Transverse strain of In8TeSe4S3 (P3m1) as a function of strain along [1-100] under uniaxial stress

We look for the strain along [1-100] under uniaxial stress at which In8TeSe4S3 (P3m1) has a transverse strain of −0.38 %. A deviation of up to 0.06 % is accepted. Each run is an r2SCAN+D3(BJ) calculation with VASP. Runs can be done at -2, -1, +1 and +2 % and nowhere else. Any answer has to come from one of these settings.

Run 1 is at −1 % and gives 0.27 %. So far the result is too high. From physics, a crystal that is stretched in one direction usually shrinks across it. The next setting is chosen on the side this points to. +2 % gives −0.55 %. Drawing a straight line through the last two results gives about +1.4 %. The next run is at +1 %, the nearest option. The result is −0.27 %. The target of −0.38 % lies between the results for +1 % and +2 %. These two settings are neighbours. Neither result falls within the tolerance. The nearest is +1 %, at −0.27 %. A linear estimate puts the matching setting at about +1.4 %.